Among 11 crystals of space group P1 that contain tellurium, I searched for one whose band gap is 2.262 eV to within 0.070 eV. Each candidate was calculated separately with HSE06@PBE in GPAW. The geometries come from a prior relaxation with PBEsol.

For every candidate, the mean atomic mass was known beforehand. It is listed below.

| candidate | mean atomic mass (u) |
|---|---|
| Zn4Cd8Te4Se3S5 | 86 |
| Mg4Te2SeS | 58 |
| ZnBe2Cd3Te6 | 99 |
| Zn2Cd4Te5S | 104 |
| Ge6Te5S | 92 |
| Al3GaTeSeS2 | 53 |
| Al2CdTe2Se2 | 83 |
| ZnCdHg10Te12 | 155 |
| GeSnBi2Te5 | 139 |
| MgZnCd2Te2S2 | 79 |
| Te4Se5 | 101 |

I guide the choice by a trend seen in earlier results for crystals of space group P1 that contain tellurium: those with a higher mean atomic mass mostly have a smaller band gap.

I started with Ge6Te5S and obtained 0.795 eV. Since the value falls short of the target, I took Al3GaTeSeS2, whose mean atomic mass is lower at 53 u. The result was 2.326 eV. That matches the target of 2.262 eV within the tolerance, so this is the crystal I was after.